PBE calculations in GPAW 26.7.0 locate the biaxial strain in the (001) plane that gives Ga3InSb2As2 (Cmm2) a maximum zone-centre phonon frequency without LO shift of 229 cm⁻¹, within 1 cm⁻¹. We can run calculations only at -1, 0, +1 and +2 %.

A first calculation at 0 % returns 225 cm⁻¹.

The value falls short of the target. A single run gives no direction, so we try -1 % next and get 228 cm⁻¹. This is close enough to 229 cm⁻¹ to meet the tolerance, so no further runs follow.